Find which of 11 crystals of space group Pm that contain oxygen has a longitudinal speed of sound within 0.100 km/s of 4.259 km/s. Each candidate is calculated in turn, using MACE-MPA-0+D3(BJ) in MACE.

Each candidate's mean atomic mass is already available and is listed here.

| candidate | mean atomic mass (u) |
|---|---|
| Zn5Hg3O8 | 66.0 |
| Ba2SeSO6 | 48.2 |
| MgZn2GaInO6 | 39.6 |
| HfSiGeSnO8 | 43.8 |
| Zr3HfO8 | 48.3 |
| Mg2Zn5CdO8 | 38.5 |
| Hf2GeSnO8 | 56.4 |
| Ta3SbO10 | 58.9 |
| SiGe2SnO8 | 35.0 |
| LiScNbAlO6 | 26.8 |
| Mg2ZnCd5O8 | 50.3 |

Earlier results for crystals of space group Pm that contain oxygen show that those with a higher mean atomic mass mostly have a lower longitudinal speed of sound. This guides the choice. The calculation for SiGe2SnO8, taken first, gives 8.197 km/s. Too high. We therefore take Zn5Hg3O8, whose mean atomic mass is higher (66.0 u), and obtain 4.249 km/s. The result agrees with the target of 4.259 km/s within the tolerance, so this is the crystal sought.